Crystals of space group P-43m screened by refractive index

Here 8 crystals of space group P-43m are searched for a refractive index of 2.45, within 0.05. PBE runs in Quantum ESPRESSO take them one after another.

Earlier calculations give the band gap of each candidate:

```
candidate	band gap (eV)
NaTiCu3Se4	1.36
Mg3ZnO4	2.67
TaCu3S4	1.92
TaCu3Se4	1.60
SiSn3C4	1.63
TaCu3Te4	1.12
B4PN3	1.73
Na3LiBr4	4.25
```

For crystals of space group P-43m, a larger band gap has mostly come with a lower refractive index in earlier results, and the choice uses this.

To begin, TaCu3Te4 was calculated. It gives 3.04. To bring the value down, the next candidate has a larger band gap: TaCu3S4 (1.92 eV). It returns 2.47. That matches 2.45 within the tolerance, so this is the crystal.